Adjustment of pressure to reach a chosen change in volume per atom for NaAu2 (cubic Laves)

The aim is to find the pressure that brings the change in volume per atom of NaAu2 (cubic Laves) to -2.980 % within 0.300 %, using PET-MAD-S 1.6 calculations performed in UPET. The available runs are restricted to the settings 2.5, 5, 7.5 and 10 GPa.

Starting at 5 GPa, the calculation returns -5.609 %. This is below the target, and a single run does not show in which direction to move. A second run is therefore made at 10 GPa. It gives -9.733 %. A linear estimate from the last two runs places the target near 1.8 GPa. The closest setting available, 2.5 GPa, yields -3.051 %. The result agrees with the target of -2.980 % within the tolerance, so no further run is needed.